I wanted to find the share of Bi replaced by Sb at which LaPtBi (half-Heusler) has a density of 10.15 g/cm³, give or take 0.07 g/cm³, and used r2SCAN in the unnamed code to get there. The only settings I can do runs at are 0, 25, 50, 75 and 100 %.

I started at 75 % and got 9.81 g/cm³.

That is too low, and one run doesn't tell me which way to go, so I made a second run at 50 %. It gives 10.14 g/cm³. Since this is within the tolerance, I ended the search here.